### Adjusting the share of Te replaced by S to give WMoTe4 (single layer) a chosen mean nearest-neighbour distance

For WMoTe4 (single layer), the task is to find the share of Te replaced by S at which the mean nearest-neighbour distance comes to 2.39 Å, give or take 0.02 Å. The runs were done with PBEsol in Quantum ESPRESSO 7.5. One thing to be aware of is that the setting cannot be varied freely. Runs are possible at 0, 25, 50, 75 and 100 % and at no other values.

I started at 25 %, which gives 2.58 Å. That lies above the target, and from one run there is no way to know the right direction. So I checked 75 %, and it gives 2.46 Å. Moving in the same direction was correct but did not go far enough. At 100 %, further along, the value is 2.40 Å. That is within the tolerance, so the search stops here.